Using PET-OMat-S in UPET, we searched for the strain along [110] under uniaxial stress at which the lattice thermal conductivity at 300 K of BN (zinc blende) equalled 781.48 W/(m K) within 10.00 W/(m K). Only -3, -1.5, 0, +1.5 and +3 % were open to calculation, so the answer had to be chosen from among these values.

We began at +3 % and obtained 653.50 W/(m K).

With the first run at the end of the available range and its result too low, every remaining candidate lay on one side. We took 0 % next and obtained 758.71 W/(m K).

The last step went the right way but not far enough, so the next run was made further on, at −1.5 %. It gave 808.58 W/(m K).

The runs for −1.5 % and 0 %, neighbours among the available settings, lay on either side of 781.48 W/(m K). Both were outside the tolerance, so no setting was found. The nearer result was 758.71 W/(m K) for 0 %. Along a straight line between the two results, the target would have been reached at about −0.7 %.